Calculations with PBEsol, carried out in Quantum ESPRESSO, are used to find the biaxial strain in the (110) plane that brings the density of states near the Fermi level of HfWO4 (P4/mmm) to 0.782 states/eV per atom, within 0.007 states/eV per atom. Of all possible settings, only 0, +1, +2 and +3 % are covered by calculations.

At 0 %, the starting point, the result is 0.680 states/eV per atom. Too low a value at the very first setting, which lies at one end of the range, leaves settings on one side only. Of these, +1 % is tried next and gives 0.731 states/eV per atom. The last two runs, joined by a straight line, point to roughly +2.0 %. +2 % is the closest setting available and yields 0.779 states/eV per atom. That result meets the target of 0.782 states/eV per atom within the tolerance, so no further runs are needed.